The aim here is to find the biaxial strain in the (001) plane at which TiC (rock salt) attains a c-axis Drude plasma energy of 3.576 eV, to within 0.003 eV. The c-axis Drude plasma energy is computed with optB88-vdW in VASP. The structures used here had previously been relaxed with PBEsol. It should be kept in mind that the calculations were restricted to -1.6, -0.8, +0.8 and +1.6 %.

The search opens with a run at +1.6 %, which gives 3.459 eV. With the extreme setting already giving too low a value, the search can only proceed in one direction. The next run therefore uses +0.8 %, and the value it gives is 3.499 eV. Fitting a straight line to the last two results gives an estimate of about −0.74 %. The nearest available choice is −0.8 %, where the calculation returns 3.578 eV. With the result now inside the tolerance, the search ends. It required three runs in all.